The aim is to find, among 12 crystals of three elements, one with a maximum zone-centre phonon frequency without LO shift of 167.6 cm⁻¹, to within 20.0 cm⁻¹. Candidates are calculated one after another with PET-OMat-S, using UPET.

For each candidate, the bulk modulus is already available from earlier work. The table lists them.

| candidate | structure | bulk modulus (GPa) |
|---|---|---|
| Mn2SiO4 | spinel | 161 |
| TaVW2 | P2/m | 234 |
| NbSnBi | Cc | 91 |
| VCo2N3 | P-3m1 | 267 |
| Ni2SiGe | Pmn2_1 | 148 |
| ScInN2 | Pmmn | 177 |
| In3NiAg | P3m1 | 68 |
| GaAuBi2 | P3m1 | 37 |
| Ge2SnN4 | Pm | 106 |
| Hg5Te2S3 | I-4m2 | 42 |
| TiCrN2 | P4/mmm | 214 |
| TaNbAl6 | C2/m | 126 |

The choice is guided by a trend seen earlier for crystals of three elements. Those with a higher bulk modulus mostly show a higher maximum zone-centre phonon frequency without LO shift.

The first candidate is Hg5Te2S3, with a maximum zone-centre phonon frequency without LO shift of 225.3 cm⁻¹. The result is too high. We move to a crystal with a lower bulk modulus, GaAuBi2 (37 GPa), which gives 156.1 cm⁻¹. Since this lies within the tolerance, the search ends with this crystal.